**Which share of O replaced by S gives CaTiO3 (I4/mcm) the formation energy we want?**

Using PBEsol in the unnamed code, we search for the share of O replaced by S at which the formation energy of CaTiO3 (I4/mcm) equals −1.7972 eV/atom within 0.0800 eV/atom. The available runs cover 0, 16.7, 50, 83.3 and 100 %, and no other settings.

We start at 16.7 % and get −2.9474 eV/atom.
This value is below the target. With only one point, the direction is not yet clear, so we try 0 % next and get −3.2357 eV/atom.
A straight line through the last two runs reaches the target at about 83 %. The nearest available setting is 83.3 %, which gives −1.8157 eV/atom.
The result is within the tolerance, and the search is finished after three runs.